At which pressure does MgCdCu2O4 (P4mm) have a mean nearest-neighbour distance of 1.973 Å, within 0.001 Å? The calculations below, done with r2SCAN+rVV10 in VASP, answer this. The available settings for runs are 0, 2.5, 5 and 7.5 GPa, and no others.

At 7.5 GPa, the first run gives 1.967 Å.

The value so far is too low. Since pressure usually brings the atoms closer together, the next run was 5 GPa, which gave 1.973 Å.

The result is within the tolerance. The search is finished after two runs.